Our goal is to find, among 17 crystals of space group P4/mmm that contain molybdenum, a crystal with a shear modulus of 65 GPa, to within 4 GPa. The shear modulus is calculated with PET-MAD-S 1.6 in UPET 0.3.1, one candidate at a time.

We start from what earlier calculations tell us about the volume per atom of each candidate:

<table>
<tr><th>candidate</th><th>volume per atom (Å³)</th></tr>
<tr><td>NbMoC2</td><td>10.86</td></tr>
<tr><td>MoTe2O9</td><td>13.62</td></tr>
<tr><td>Ti2TaMo3</td><td>16.24</td></tr>
<tr><td>Ba2TiMoO6</td><td>12.96</td></tr>
<tr><td>AlMo3</td><td>15.27</td></tr>
<tr><td>Nb2RuMo</td><td>16.34</td></tr>
<tr><td>ZrMoC2</td><td>11.55</td></tr>
<tr><td>Na2TiMoO6</td><td>11.46</td></tr>
<tr><td>PtRhMo6</td><td>15.26</td></tr>
<tr><td>ReMoO6</td><td>13.37</td></tr>
<tr><td>TaMoC2</td><td>10.74</td></tr>
<tr><td>WMoSe6</td><td>29.29</td></tr>
<tr><td>VMoC2</td><td>9.74</td></tr>
<tr><td>TaNb2Mo3</td><td>16.82</td></tr>
<tr><td>W3MoO12</td><td>13.66</td></tr>
<tr><td>TaW2Mo3</td><td>16.17</td></tr>
<tr><td>TiMo3</td><td>15.82</td></tr>
</table>

Among crystals of space group P4/mmm that contain molybdenum, earlier results show that a larger volume per atom mostly comes with a lower shear modulus. This guides which candidate we try next.

1. First up is ZrMoC2, with a shear modulus of 125 GPa.
2. The result exceeds the target, so a larger volume per atom is needed. TaNb2Mo3 has 16.82 Å³ and gives 68 GPa.

That matches the target of 65 GPa, and we can stop after two runs.